Worked example: finding the biaxial strain in the (010) plane at which Ta7NbC2N2 (Pm) reaches a chosen volume per atom

The task: find the biaxial strain in the (010) plane at which Ta7NbC2N2 (Pm) has a volume per atom of 13.411 Å³, give or take 0.030 Å³. Each trial is a MACE-MPA-0 calculation run in MACE 0.3.16. Only the settings -3.6, -2.4, -1.2 and 0 % are open to us, so we work with these.

Run one is at -3.6 % and yields 13.066 Å³.
With the result too low, we use a piece of physics: stretching a crystal usually gives it more volume. That puts the next setting at -2.4 %, and the calculation gives 13.235 Å³.
From the last two results, a straight line suggests about -1.2 %. So we try -1.2 %, the nearest available setting. The result is 13.413 Å³.
This meets the target of 13.411 Å³ within the tolerance, which took three runs in all.